Adjustment of biaxial strain in its plane to reach a set band gap for InSbTe2Se (single layer)

Calculations with PW91 in FLEUR MaX-R8.1 were used to find at which biaxial strain in its plane the band gap of InSbTe2Se (single layer) came to 0.564 eV, within 0.007 eV. The geometries used here came from an earlier relaxation with PBE. At no setting other than 0, +1.5, +3 and +6 % was a run possible.

The run at 0 % came first and gave 0.579 eV. The value from the first run was too high, and that run had already used a setting at the limit of the range. This left settings on one side only. The run with +1.5 % gave 0.561 eV. This lay within the tolerance, and no further settings were tried.